Which of 10 films with (0001) faces that contain tungsten has a surface energy of 1.8 J/m², within 0.1 J/m²? The surface energy is calculated for one candidate at a time with EAM in LAMMPS. Known from earlier work, the mean nearest-neighbour distance of each candidate is shown below.

| candidate | crystal structure | film | mean nearest-neighbour distance (Å) |
|---|---|---|---|
| ReW3(0001) | R-3m | 5.4 Å | 2.63 |
| TaW3(0001) | R-3m | 5.6 Å | 2.67 |
| Co3W(0001) | P6_3/mmc | 8.2 Å | 2.47 |
| WMo3(0001) | R-3m | 4.5 Å | 2.61 |
| TiW4(0001) | R-3m | 13.8 Å | 2.70 |
| ReW4(0001) | R-3m | 4.5 Å | 2.65 |
| W4Mo(0001) | R-3m | 18.2 Å | 2.70 |
| W3Mo(0001) | R-3m | 5.5 Å | 2.65 |
| WMo2(0001) | CdI2 type | 8.2 Å | 2.67 |
| W2Mo5(0001) | R-3m | 12.7 Å | 2.68 |

Earlier results for films with (0001) faces that contain tungsten show that those with a larger mean nearest-neighbour distance mostly have a higher surface energy. This guides the choice among the candidates.

1. For WMo2(0001), calculated first, the result is 2.9 J/m².
2. The last value is too high. A smaller mean nearest-neighbour distance points to Co3W(0001), at 2.47 Å, which gives 1.8 J/m².

With a value this close to the target of 1.8 J/m², this crystal is the answer, found after two runs.